To find which of 11 single layers that contain sulfur reaches an electron affinity of 5.21 eV (within 0.07 eV), candidates were run one by one with rSCAN in VASP 6.6.1. Below are the candidates with their mean nearest-neighbour distance, obtained in earlier calculations.

| candidate | mean nearest-neighbour distance (Å) |
|---|---|
| MoS2 | 2.403 |
| PtS2 | 2.388 |
| TiS2 | 2.420 |
| GaS | 2.331 |
| HfS2 | 2.538 |
| WS2 | 2.408 |
| WMoSe2S2 | 2.444 |
| Zr2Hf2Te3Se4S | 2.685 |
| WMoS4 | 2.403 |
| SnSeS | 2.624 |
| InS | 2.525 |

Within single layers that contain sulfur, the mean nearest-neighbour distance and the electron affinity have tended to rise together: those with a larger mean nearest-neighbour distance mostly have a larger electron affinity. This informs the choice.

Starting with GaS gives an electron affinity of 3.70 eV. The value is below target. A larger mean nearest-neighbour distance should help, so HfS2 (mean nearest-neighbour distance 2.538 Å) was run next and gives 5.09 eV. Too low. Moving to a larger mean nearest-neighbour distance, the next candidate is SnSeS (2.624 Å), which gives 5.35 eV. After three runs, the search ends without a candidate. The guiding rule and the data collected place the required mean nearest-neighbour distance between 2.538 Å and 2.624 Å, and no remaining untried candidate lies there. Closest result: HfS2, with 5.09 eV.